# Tuning the lattice parameter a of InSb (wurtzite) through the share of Sb replaced by As

To find the share of Sb replaced by As at which InSb (wurtzite) attains a lattice parameter a of 4.3566 Å, within 0.0200 Å, we performed a series of PBEsol calculations with VASP. Since runs are possible only at 0, 33.3, 66.7, 83.3 and 100 %, the answer is restricted to these values.

Starting at 66.7 %, we obtain 4.3960 Å.

The value is above the target, but a single point cannot reveal which way to move, so a further calculation at 33.3 % was performed. It gives 4.4970 Å.

From a linear estimate through the previous two runs, the target should lie at about 80 %. The closest setting that can be used is 83.3 %, and it gives 4.3471 Å.

This is close enough to the target of 4.3566 Å to fall within the tolerance, which ended the search.